**Selection of a crystal with a target ionisation energy from films with (11-20) faces that contain antimony**

The question addressed here is which of 9 films with (11-20) faces that contain antimony has an ionisation energy of 4.65 eV, within 0.03 eV. The ionisation energy is calculated with WC in GPAW 26.7.0, one candidate at a time. All values refer to crystal structures that had been relaxed with PBEsol in an earlier step. For each candidate, the band gap has been obtained in earlier calculations. These values are as follows.

| candidate | crystal structure | film | band gap (eV) |
|---|---|---|---|
| In3SbPN(11-20) | P3m1 | 4.0 Å | 1.5 |
| GaBSbAs(11-20) | R3m | 7.7 Å | 0.6 |
| GaBSb2(11-20) | R3m | 8.0 Å | 0.4 |
| BiSb(11-20) | R3m | 6.7 Å | 0.2 |
| Ga4SbAsN2(11-20) | – | 7 Å, Sb at the surface | 0.6 |
| GaInBiSb(11-20) | R3m | 9.1 Å | 0.4 |
| GaInSb2(11-20) | P3m1 | 8.9 Å | 1.0 |
| SrCd2Sb2(11-20) | – | 9 Å, Sb at the surface | 0.7 |
| Al2SbP(11-20) | R3m | 4.1 Å | 1.9 |

Among films with (11-20) faces that contain antimony, a larger band gap has mostly gone with a higher ionisation energy in earlier results, and the search makes use of this.

The first crystal calculated is In3SbPN(11-20), with the result 5.01 eV.

With the value too high, GaInSb2(11-20) is chosen next for its smaller band gap of 1.0 eV. Its result is 4.67 eV.

This identifies the crystal sought, after two runs.